### Finding the right thickness of a film with (010) faces for a chosen mean nearest-neighbour distance in BaGa2As2 (P2_1/c)

The task is to find the thickness of a film with (010) faces at which BaGa2As2 (P2_1/c) has a mean nearest-neighbour distance of 2.6423 Å, within 0.0030 Å, using PET-OMat-S calculations in UPET. Here the choice is restricted: a run can be set up at 5.1, 10.1, 15.2 and 20.2 Å, but nowhere else.

At 5.1 Å, the starting point, the result is 2.5878 Å. A shortfall at the very edge of the range tells us where not to look. The search therefore continues on the one remaining side with 15.2 Å, which returns 2.6414 Å. Done: 15.2 Å gives 2.6414 Å, which meets the target after two runs.